The question considered here is the strain along [11-20] under uniaxial stress at which TaB2 (P6/mmm) attains a mean nearest-neighbour distance of 1.9602 Å, with a tolerance of 0.0020 Å. Calculations with PBEsol, carried out in the unnamed code, are used to answer it. Calculations are available only at -3.6, -2.4, -1.2 and 0 %.

The first run, at 0 %, gives 1.9954 Å.

Stretching a crystal usually moves its atoms apart, as is known. As the value so far is too high, the search continues with −2.4 %, which produces 1.9716 Å.

A linear estimate from the last two runs places the target at about −3.5 %. The run is made at −3.6 %, the nearest available setting, and gives 1.9600 Å.

With this result inside the tolerance, the search is complete after three runs.